Finding a crystal with a chosen lattice parameter a among crystals of the Cu3Au type that contain nickel

Which of 12 crystals of the Cu3Au type that contain nickel has a lattice parameter a of 3.8418 Å, within 0.0100 Å? The lattice parameter a is calculated with SevenNet-0 in SevenNet 0.13.0, one candidate at a time.

The table below lists the candidates with their mean atomic mass, which is already known.

| candidate | mean atomic mass (u) |
|---|---|
| MnNi3 | 57.75 |
| GaNi3 | 61.45 |
| NiAg3 | 95.58 |
| FeNi3 | 57.98 |
| Ni3Ge | 62.18 |
| NiCu3 | 62.33 |
| NiRh3 | 91.86 |
| NiPt3 | 160.98 |
| NiPd3 | 94.49 |
| Ni3Sn | 73.70 |
| TiNi3 | 55.99 |
| Ni3Cu | 59.91 |

For crystals of the Cu3Au type that contain nickel, earlier results suggest that the lattice parameter a tends to be larger when the mean atomic mass is higher. We let this guide the search. The first candidate is FeNi3, and its lattice parameter a comes out as 3.5347 Å. We are below the target, so we move to NiAg3, with a higher mean atomic mass of 95.58 u. Its result is 4.0168 Å. From a straight line through the last two results we estimate a mean atomic mass of 81.93 u. The nearest candidate left is Ni3Sn, with 73.70 u, giving 3.7276 Å. The linear estimate from the last two results is a mean atomic mass of about 82.34 u. We take NiRh3, whose mean atomic mass of 91.86 u is nearest, and obtain 3.7844 Å. Too low. We therefore choose NiPd3, whose mean atomic mass is higher (94.49 u), and find 3.8615 Å. After five runs, the search ends without finding the crystal. The rule we followed and the values already computed point to a mean atomic mass somewhere between 91.86 u and 94.49 u. None of the remaining candidates lies in that window. Of all the results, that of NiPd3 came closest, at 3.8615 Å.